# The net spin moment per atom of crystals that contain manganese and the search for a given value

I searched 11 crystals that contain manganese for a net spin moment per atom of 1.05 μB, allowing 0.04 μB. The calculations were made with LDA in GPAW, one candidate after another. The calculations used crystal structures that had previously been relaxed with PBEsol. The following table gives the density of states near the Fermi level of the candidates, taken from earlier calculations.

```
candidate,structure,DOS within 0.2 eV of the Fermi level (states/eV per atom)
MnAuP,P-62m,0.76
MnCo2Ni5,Cmmm,1.31
Mn2GaNi4Pb,R-3m,0.63
La2TiMnS6,Fm-3m,0.50
MnCoGe,P6_3/mmc,0.83
Mn2Cu2AsP,P4mm,0.39
MnAl2Ni3,P4/mmm,0.58
CaMn2Sb2,P-3m1,1.12
Mn4HgPb,P-6m2,1.02
MnCo,CsCl type,1.04
Mn2GeB,Pmn2_1,0.87
```

For crystals that contain manganese, earlier results indicate that the net spin moment per atom is mostly larger where the density of states near the Fermi level is higher. The choice of candidates followed this. For Mn2GaNi4Pb, the first candidate, the result was 0.98 μB. The result being too low, the next candidate was MnAuP, which has a higher density of states near the Fermi level (0.76 states/eV per atom). It gave 1.04 μB. That result identifies the crystal I was looking for, and no further candidates were examined.